We want the band gap of Ga3InTe4 (P3m1) to come to 0.86 eV, within 0.01 eV, by changing the strain along [1-100] under uniaxial stress. Calculations with TASK in GPAW show when it does. All structures had first been relaxed with a separate method, PBE+D3(BJ). Only the settings 0, +0.5, +1 and +1.5 % are available for runs.

A first run at 0 % gives 0.93 eV. The first result, taken at an end of the range, was too high. That leaves settings on one side only, so we go on with +0.5 %, which yields 0.89 eV. Draw a straight line through the last two results: it hits the target near +0.88 %. The nearest setting we can use is +1 %, and it gives 0.87 eV. The result is within the tolerance, so no more runs are needed. The search took three runs.